Choice of strain along [0001] under uniaxial stress for a target mean nearest-neighbour distance of SiC (wurtzite)

We search for the strain along [0001] under uniaxial stress that brings the mean nearest-neighbour distance of SiC (wurtzite) to 1.884 Å, within 0.001 Å, using PBEsol calculations in GPAW 26.7.0. Results can be obtained for -2.4, -1.2, 0, +1.2 and +2.4 %, but not for intermediate or other settings.

The run at 0 % comes first and gives 1.887 Å. Because stretching a crystal usually moves its atoms apart, a value that is too high points to the next setting, -2.4 %. It gives 1.872 Å. The target lies between the results at -2.4 % and 0 %, so -1.2 % is tried next. It gives 1.884 Å. The result is within tolerance, which ends the search after three runs.